Goal: find the strain along [0001] under uniaxial stress that brings the volume per atom of Gd2SeO2 (P-3m1) to 17.987 Å³ within 0.010 Å³, using MACE-MPA-0 calculations in MACE. Runs are available only at -3.6, -2.4, -1.2 and 0 %.

Starting point: 0 %, with a result of 18.219 Å³. Status: the value is too high. From physics, stretching a crystal usually gives it more volume. I therefore ran −2.4 % next, which returned 18.056 Å³. A linear estimate from the last two points puts the target near −3.4 %. I ran the closest setting, −3.6 %, and got 17.982 Å³. The run at −3.6 % gives 17.982 Å³ and meets the target. In total I needed three runs.

The table below lists every run described above, in the order I made them.

<table>
<tr><th>strain (%)</th><th>volume per atom (Å³)</th></tr>
<tr><td>0</td><td>18.219</td></tr>
<tr><td>−2.4</td><td>18.056</td></tr>
<tr><td>−3.6</td><td>17.982</td></tr>
</table>